**On the biaxial strain in the (001) plane required for a given volume per atom of Si2Ge4SnPb (Fmm2)**

Which biaxial strain in the (001) plane brings the volume per atom of Si2Ge4SnPb (Fmm2) to 24.6 Å³, within 0.1 Å³? Calculations with PET-MAD-S 1.6 in UPET 0.3.1 can answer this. Runs are possible at -4.5, -3, -1.5 and 0 % and at no other settings.

At 0 %, the calculation gives 25.8 Å³. At this point the result is too high. It is known that stretching a crystal usually gives it more volume, so the search moves to -3 %. This gives 25.0 Å³. Linearly, the target would be reached at about -4.5 %. The nearest setting available is -4.5 %, and it yields 24.5 Å³. That is close enough to the target of 24.6 Å³, and the search concludes after three runs.